The question is at which biaxial strain in the (110) plane the density of AlN (rock salt) reaches 4.24 g/cm³, within 0.01 g/cm³. Calculations with CHGNet 0.3.0 in the chgnet package answer it. Runs can be carried out at -4.5, -3, -1.5 and 0 % and at no other settings.

The first run is at 0 %. It gives 4.05 g/cm³. The last value was too low. It is known that stretching a crystal usually lowers its density. We therefore try −1.5 %. With this setting the result is 4.16 g/cm³. Drawing a straight line through the last two results gives about −2.6 % for the target. The nearest setting available is −3 %. It yields 4.23 g/cm³. This is within the tolerance of the target. The search stops here.